Finding the pressure at which MoS2 (P6_3/mmc) reaches the wanted lattice parameter a

We look for the pressure at which MoS2 (P6_3/mmc) has a lattice parameter a of 3.136 Å, within 0.002 Å. All runs use PBE+D3(BJ) in VASP. Calculations can be run at 0, 1.5, 3 and 4.5 GPa and at no other settings.

We start at 0 GPa and obtain 3.148 Å. The value so far is too high. Since pressure usually shortens the lattice parameters, the next run used 1.5 GPa, which gave 3.135 Å. That lies within tolerance of the target of 3.136 Å. The search ends after two runs.